### Reaching a target density in Au5Sn (R32) through the biaxial strain in the (0001) plane

To find the biaxial strain in the (0001) plane at which Au5Sn (R32) has a density of 16.208 g/cm³ (within 0.030 g/cm³), I ran r2SCAN calculations in VASP 6.6.1. The set of possible settings is fixed: -3, -1.5, 0, +1.5 and +3 %.

The first run is at −1.5 % and gives 16.791 g/cm³. So far the value is too high. The next setting follows from the fact that stretching a crystal usually lowers its density, which points to +1.5 %. Its result is 16.384 g/cm³. Linearly, the last two runs point to about +2.8 %. The nearest setting is +3 %, and the calculation there gives 16.222 g/cm³. That is within the tolerance, so the search stops here.